At which strain along [010] under uniaxial stress does the uniaxial stress of Pb7Te2S5 (C2/m) come to -0.4 GPa? We accept results within 0.1 GPa. The calculations use PBEsol in the unnamed code. The runs are limited to -1.5, -0.75, +0.75 and +1.5 %.

The first run is at +1.5 %. It gives 0.9 GPa. It is known that more stretching needs more tensile stress. The current value is too high, so the next setting was +0.75 %. This run gave 0.4 GPa. The last two runs give a linear estimate of about -0.45 %. The nearest available setting is -0.75 %. It gives -0.4 GPa. So the target of -0.4 GPa is met within the tolerance. It took three runs.